The aim is to find the strain along [110] under uniaxial stress at which the minimum direct gap of BaZrO3 (cubic perovskite) reaches 3.363 eV, within 0.010 eV. This is determined by calculations with PBE in FLEUR MaX-R8.1. The crystal structures used here had previously been relaxed with PBEsol. Only the settings -2.4, -1.6, -0.8 and 0 % can be used for the runs.

The first run, at 0 %, gave 3.431 eV. A value that was too high was obtained with the first run, which used an extreme setting. Settings on one side only are left to be tried. -1.6 % was run next and yielded 3.303 eV.

From a straight line through the last two points, the target is expected at approximately -0.85 %, so the nearest available setting, -0.8 %, was used next, giving 3.369 eV. This is within the tolerance of the target, and the search was ended after three runs.